### Picking one of the films that contain zirconium by its density of states near the Fermi level

Which of these 8 films that contain zirconium has a density of states near the Fermi level of 1.256 states/eV per atom, within 0.040 states/eV per atom? To find out, I calculate the density of states near the Fermi level for one candidate at a time with PBE in GPAW.

We already have the mean nearest-neighbour distance of each candidate from earlier calculations. I have listed them here:

```
candidate      crystal structure                    film  mean nearest-neighbour distance (Å)
Mg2Zr9Al(111)                  –  8 Å, Mg at the surface                                 3.00
ZrMoSi(110)                 Fmmm                   6.6 Å                                 2.61
Zr2SiGe(010)              P2_1/m                   5.8 Å                                 2.60
Zr2Si3Ge(001)               C2/m                  22.3 Å                                 2.58
ZrTa4C5(010)                Immm                   6.8 Å                                 2.19
ZrN(10-10)             NiAs type                   8.3 Å                                 2.25
ZrHfNiP(010)              P2_1/m                   7.2 Å                                 2.45
Zr2Ni(101)                I4/mcm                   8.2 Å                                 2.62
```

For films that contain zirconium, earlier results suggest that the mean nearest-neighbour distance and the density of states near the Fermi level mostly rise together: a larger mean nearest-neighbour distance tends to mean a higher density of states near the Fermi level. I chose the candidates with this in mind.

The first candidate was ZrMoSi(110), with a density of states near the Fermi level of 1.124 states/eV per atom. Too low, so the search moved to a larger mean nearest-neighbour distance. The next candidate, Zr2Ni(101) with 2.62 Å, gave 1.266 states/eV per atom. That matches the target of 1.256 states/eV per atom within the tolerance, so this is the crystal I was looking for. It took two runs to find it.